The search concerns which of 13 gallium-doped crystals that contain oxygen has a maximum gap near the Fermi level of 0.4 eV to within 0.1 eV. Candidates are evaluated one by one using PBEsol in the unnamed plane-wave code.

Earlier calculations provide the distance to the site's neighbours of every candidate, and these values are collected below.

\begin{tabular}{lrrr}
\hline
candidate & crystal structure & defect & mean distance to neighbours (Å) \\
\hline
BiFeO3 & R3c & Ga-doped, cell of 40 atoms & 2.0064 \\
Mg3ZnO4 & Pm-3m & Ga-doped, cell of 32 atoms & 2.0964 \\
Si3GeO8 & C2 & Ga-doped, cell of 48 atoms & 1.8149 \\
Cu2O & Pn-3m & Ga-doped, cell of 24 atoms & 2.1710 \\
Sc2Ge2O7 & C2/m & Ga-doped, cell of 33 atoms & 1.8321 \\
Zn3Al2SnO8 & Cm & Ga-doped, cell of 28 atoms & 1.9316 \\
TiZnO3 & R-3 & Ga-doped, cell of 40 atoms & 2.0278 \\
Y2Si2O7 & P2\_1/m & Ga-doped, cell of 44 atoms & 1.8303 \\
MgH2SeO5 & C2/c & Ga-doped, cell of 36 atoms & 2.0354 \\
In2CdO4 & spinel & Ga-doped, cell of 56 atoms & 2.0345 \\
Sr4SnO6 & R-3c & Ga-doped, cell of 44 atoms & 2.0563 \\
Mg4NiO5 & C2/m & Ga-doped, cell of 50 atoms & 2.0300 \\
SiGeN2O & P2\_1 & Ga-doped, cell of 30 atoms & 1.8732 \\
\hline
\end{tabular}

Earlier results for gallium-doped crystals that contain oxygen show that a larger distance to the site's neighbours mostly goes with a smaller maximum gap near the Fermi level, and this trend is used to guide the choice of candidates.

The search begins with Ga-doped SiGeN2O, for which a maximum gap near the Fermi level of 3.5 eV is calculated. A larger distance to the site's neighbours is sought next because the value is too high, and Ga-doped Mg3ZnO4, with a distance to the site's neighbours of 2.0964 Å, gives 1.8 eV. The value exceeds the target, so a candidate with a larger distance to the site's neighbours is chosen. For Ga-doped Cu2O (2.1710 Å), 0.5 eV is obtained. The target of 0.4 eV is thus met by this crystal, and no further candidates were examined.